## Locating the biaxial strain in the (0001) plane at which WSe2 (P6_3/mmc) reaches the wanted minimum direct gap

Task for WSe2 (P6_3/mmc): tune the biaxial strain in the (0001) plane until the minimum direct gap hits 3.166 eV, within 0.020 eV. All runs use r2SCAN0 in VASP. Before these calculations, another method, PBE+D3(BJ), relaxes the crystal structures. The setup allows runs at -2, -1, 0 and +1 % and at no other settings.

The run at 0 % gives 2.953 eV.

That is too low, and one run does not show which way to go. A second run at −2 % gives 3.160 eV.

That lies close enough to 3.166 eV, and the search ends after two runs.